Which of 10 films that contain germanium has an electron affinity of 4.8 eV, within 0.1 eV? We answer this by calculating candidates one by one with PBE in the unnamed plane-wave code. The table below lists the mean nearest-neighbour distance of each candidate, taken from earlier calculations.

| candidate | crystal structure | film | mean nearest-neighbour distance (Å) |
|---|---|---|---|
| MgGeO3(001) | C2/m | 17.2 Å | 1.81 |
| Si3GeSn2C4(11-20) | P3m1 | 6.9 Å | 1.98 |
| Ag4GeCS6(010) | Cm | 17.7 Å | 2.13 |
| Si3GeSnC3(11-20) | P3m1 | 6.8 Å | 1.95 |
| Si3Ge2SnC2(11-20) | P3m1 | 7.3 Å | 2.02 |
| SiGe2Sn3C6(010) | Cm | 15.3 Å | 1.98 |
| Al8SiGeC4(11-20) | – | 7 Å, Ge at the surface | 2.04 |
| Sc2GeTe3Se(100) | Imm2 | 11.6 Å | 2.70 |
| K2Au2GeSe4(010) | Fddd | 7.0 Å | 2.61 |
| GePb4C3(11-20) | P3m1 | 9.8 Å | 2.32 |

Since earlier results for films that contain germanium show that a larger mean nearest-neighbour distance mostly goes with a smaller electron affinity, this trend serves as a guide in the search.

We begin with Si3Ge2SnC2(11-20), which gives 4.2 eV. Since the result is too low, we move to MgGeO3(001), whose mean nearest-neighbour distance of 1.81 Å is smaller. Its result is 4.8 eV. For MgGeO3(001) we obtain 4.8 eV, which meets the target. The search needed two runs.